For MgTe (wurtzite), we look for the biaxial strain in the (10-10) plane that brings the volume per atom to 32.81 Å³, within 0.10 Å³. Each setting is calculated with PET-MAD-S 1.6, using UPET. The available settings are -3, -1.5, 0, +1.5 and +3 %. Runs at other values are not possible.

At 0 % the result is 33.82 Å³.

The value so far is too high. Since stretching a crystal usually gives it more volume, the next setting should lie on the side that corrects this, so the next run uses -1.5 %. It gives 33.31 Å³.

From the last two results, a straight line meets the target at roughly -3.0 %. The run at -3 %, the closest available, gives 32.80 Å³.

Since this lies within the tolerance, the setting is accepted and the search ends.